This section determines the strain along [010] under uniaxial stress that brings the density of W3MoSi6Ge2 (Pm) to 9.59 g/cm³ within 0.01 g/cm³. The calculations use PBEsol in GPAW. Our calculations admit no settings other than 0, +1, +2 and +3 %.

We begin at +3 % and obtain 9.45 g/cm³. So far the value is too low. Given that stretching a crystal usually lowers its density, the search turns to +1 %, where the calculation yields 9.59 g/cm³. This lies within the tolerance, and the search ends after two runs.